# Adjusting the pressure to reach a wanted mean nearest-neighbour distance in Al9Ru2 (P2_1/c)

Our target is a mean nearest-neighbour distance of 2.5153 Å for Al9Ru2 (P2_1/c), with a tolerance of 0.0020 Å. The quantity to vary is the pressure. Calculations are done with PET-OMat-S in UPET 0.3.1. Only the settings 0, 1.5, 3 and 6 GPa are available for the calculations.

A first calculation at 6 GPa yields 2.4898 Å. We have a value that is too low. It is known that pressure usually brings the atoms closer together. That points the search toward 3 GPa. With 3 GPa we obtain 2.5063 Å. The linear estimate is 1.4 GPa. Of the available settings, 1.5 GPa is nearest. It yields 2.5145 Å. This is within the tolerance. The search ends here.